At which pressure does the mean nearest-neighbour distance of Co3MoSi3Ge (R3) reach 2.333 Å, within 0.001 Å? This section answers the question with PET-OMat-S calculations in UPET. The runs can only be made at the following settings: 0, 2, 4 and 6 GPa.

We start at 0 GPa. This gives 2.342 Å. We know that pressure usually brings the atoms closer together. With the current value too high, this points to 4 GPa as the next setting, which gives 2.333 Å. That is close enough to 2.333 Å, and no further runs are needed.